Our task is to find a crystal. It should have a Debye temperature of 418.70 K, within 10.00 K. The candidates are 8 crystals that contain indium, and we calculate them one by one with PET-OMAD-S in UPET. Here are the candidates with their mean atomic mass. These values are known in advance.

\begin{tabular}{lrr}
\hline
candidate & structure & mean atomic mass (u) \\
\hline
Ga3InSb4 & P-4m2 & 101 \\
AlInTl2Se4 & I-42m & 108 \\
AlIn4BP6 & P3m1 & 57 \\
InBiS2 & P2\_1/m & 97 \\
YScInN3 & P-3m1 & 48 \\
AlInCu2Se4 & I-4 & 73 \\
TaInO4 & P2/c & 60 \\
GaIn3As2P2 & R3m & 78 \\
\hline
\end{tabular}

We can use earlier results for crystals that contain indium. In these, a higher mean atomic mass usually comes with a lower Debye temperature. So the mean atomic mass helps us choose.

Let us begin with InBiS2. Its Debye temperature is 178.55 K. The result is below what we want. We turn to TaInO4, which has a lower mean atomic mass of 60 u. Its calculation gives 419.28 K. That is a match. The crystal meets the target of 418.70 K, and the search ends after two runs.